Calculations with PET-OMat-S in UPET are used to find the share of In replaced by Sc at which the mean nearest-neighbour distance of InAlN2 (P3m1) comes to 1.9629 Å, within 0.0007 Å. Calculations can be run only at the settings 0, 33.3, 66.7 and 100 %, so the answer has to be taken from among these values.

The first run, at 100 %, gives 1.9534 Å. The search began at the edge of the available settings, where the result came out too low. This leaves one direction open, and the run with 33.3 % gives 1.9627 Å. This is within the tolerance of the target, so the search ends after two runs.